In this example, the pressure is sought at which the density of Te (P3_121) reaches 6.30 g/cm³, within 0.03 g/cm³. The question is answered by calculations with r2SCAN in VASP 6.6.1. The choice of settings is limited, since a run can be set up only at 0, 0.5, 1, 1.5 and 2 GPa.

A value of 5.86 g/cm³ is found in the first run, which is made at 0 GPa. So far the result is too low. It is known that pressure raises the density. Accordingly, 1 GPa is tried next, and 6.22 g/cm³ is obtained. The last step went in the right direction but not far enough. The next run is therefore made further on, at 1.5 GPa, and gives 6.35 g/cm³. The target of 6.30 g/cm³ lies between the results for the neighbouring settings 1 GPa and 1.5 GPa, but neither result is within the tolerance. No setting meets the target. The closest is 1.5 GPa, with 6.35 g/cm³. A straight line between the two results reaches the target at about 1.31 GPa.